Calculations with PBEsol in VASP are used to establish the biaxial strain in the (110) plane that gives Ge (diamond) a density of 5.29 g/cm³, to within 0.01 g/cm³. Calculations are available only at the settings -1.5, -1, -0.5 and 0 %.

At -0.5 %, a value of 5.33 g/cm³ is obtained. Because stretching a crystal usually lowers its density, a value that is too high indicates on which side the search should continue. Accordingly, 0 % is tried next, and 5.29 g/cm³ is obtained. The target of 5.29 g/cm³ is thus reached within the tolerance, and the search ends here.